### Search over thickness of a film with (11-20) faces for the surface energy of Al2PN (P3m1)

Calculations with PBE in VASP 6.6.1 determine the thickness of a film with (11-20) faces at which the surface energy of Al2PN (P3m1) comes to 0.12 J/m², within 0.02 J/m². The available settings are limited to 5.2, 8.7, 12.2 and 15.7 Å.

Starting at 5.2 Å gives a value of 0.67 J/m².
With the extreme setting, the first result was too high. The search therefore continued on the one remaining side with 8.7 Å, which gave 0.28 J/m².
Since the target was not yet reached, the search goes further to 12.2 Å, which gives 0.13 J/m².
This meets the target of 0.12 J/m² within the tolerance, and the search stops after three runs.

The complete sequence of runs is given in the following table.

```
thickness (Å)  surface energy (J/m²)
5.2                             0.67
8.7                             0.28
12.2                            0.13
```